**Tuning the Debye temperature of AlN (wurtzite) through the pressure**

At which pressure does AlN (wurtzite) reach a Debye temperature of 903 K, within 1 K? This is answered with PBEsol calculations in Quantum ESPRESSO 7.5. Only the settings 0, 5, 10, 15 and 20 GPa are available for calculation.

A first calculation at 0 GPa gives 916 K. A value that is too high at the end of the range leaves only one direction open. This was the case for the first run. The next run used 10 GPa. The calculation gave 912 K. A larger step in the same direction is needed. The run at 15 GPa gives 908 K. From a straight line through the last two results, the target lies at about 21.2 GPa. The next run is at 20 GPa and gives 903 K. The target is met within the tolerance. The search ends with this run.

The table below lists all runs described above in the order in which they were made.

| pressure (GPa) | elastic Debye temperature (K) |
|---|---|
| 0 | 916 |
| 10 | 912 |
| 15 | 908 |
| 20 | 903 |